The aim here is to find the thickness of a film with (111) faces for which Ru (fcc) has a surface energy of 1.73 J/m², within 0.01 J/m², using CHGNet 0.3.0 calculations in the chgnet package. Runs are limited to 6.5, 10.9, 15.2 and 19.6 Å, and no intermediate settings are available.

A first calculation is made at 19.6 Å and gives 1.62 J/m². A value that is too low at the outermost setting leaves only one direction for the search. The next run therefore used 15.2 Å, and the value obtained was 1.63 J/m².

Moving further in the same direction, to 10.9 Å, is the next step, since the last one was right but insufficient. It gives 1.64 J/m². Since the last step moved toward the target but fell short, the next setting is 6.5 Å, further along. The result is 1.73 J/m². This lies within the tolerance, and the search is complete after four runs in total.